The question is at which pressure the mean nearest-neighbour distance of SrRuO3 (I4/mcm) reaches 2.1169 Å, within 0.0010 Å. We answer it with SevenNet-l3i5 calculations in SevenNet 0.13.0. Any run has to use one of 0, 1.5, 3 and 4.5 GPa. Settings in between are not available.

Starting from 3 GPa, we obtain 2.1094 Å. The current value is too low, and pressure usually brings the atoms closer together. So the next run uses 0 GPa. The result is 2.1231 Å. From the last two runs, a straight line gives about 1.4 GPa. Closest available is 1.5 GPa, which gives 2.1162 Å. That is within the tolerance, so the search stops here.

For reference, the table collects all runs from above in the order they were carried out.

```
pressure (GPa)  mean nearest-neighbour distance (Å)
3                                            2.1094
0                                            2.1231
1.5                                          2.1162
```